For CsCl (rock salt), the biaxial strain in the (001) plane required to bring the minimum direct gap to 6.393 eV, within 0.010 eV, was established by a series of HSE06@PBE calculations with GPAW 26.7.0. All calculations were performed on geometries previously relaxed with PBEsol. The search is limited to the values -2, -1, 0, +1 and +2 %, at which calculations can be performed.

A value of 6.351 eV resulted from the initial run at 0 %. The first result is below the target, so a second point at -1 % was calculated to find the direction of change. A value of 6.394 eV was obtained. This is within the tolerance, and the search was therefore ended. Exactly 6.393 eV would be reached at approximately -0.98 %, as estimated by interpolation between the runs.